Which of 8 sheets that contain sulfur has an effective electron mass of 0.229 mₑ, within a tolerance of 0.010 mₑ? To answer this, the effective electron mass of individual candidates is calculated in turn with r2SCAN+rVV10 in VASP. The crystal structures used in these calculations had previously been relaxed with PBE+D3(BJ). Previous calculations have established the minimum direct gap of each candidate. The table below presents these values.

```
candidate          form  minimum direct gap (eV)
Ga2InSe2S      2 layers                     1.89
WS2        single layer                     2.06
MoS2       single layer                     1.90
MoSeS      single layer                     1.78
Hf2SnS6        2 layers                     1.87
PtSnSe3S   single layer                     1.44
Hf2SeS3    single layer                     1.22
GaInS2     single layer                     2.54
```

Earlier results for sheets that contain sulfur show that those with a larger minimum direct gap mostly have a smaller effective electron mass. This tendency guides the choice of candidates here.

The calculation for WS2, taken first, gives 0.314 mₑ.

To lower the result, a candidate with a larger minimum direct gap is selected, namely GaInS2 (2.54 eV). It yields 0.235 mₑ.

With this result, the crystal sought has been found, the target of 0.229 mₑ having been met after two runs.